The question is this. At which strain along [010] under uniaxial stress does the minimum direct gap of Si2N2O (Cmc2_1) reach 7.830 eV, within 0.005 eV? We answer it with calculations using GLLB-SC in GPAW. The atomic positions and cell shapes had already been relaxed with PBE. The present calculations start from those structures. Runs can only be made at 0, +1, +2 and +3 %.

The first run, at +1 %, gives 7.854 eV.

We are above the target so far. To learn which way to go, we calculate at +2 % as well, which gives 7.828 eV. That value is near enough to the target, so we stop after two runs.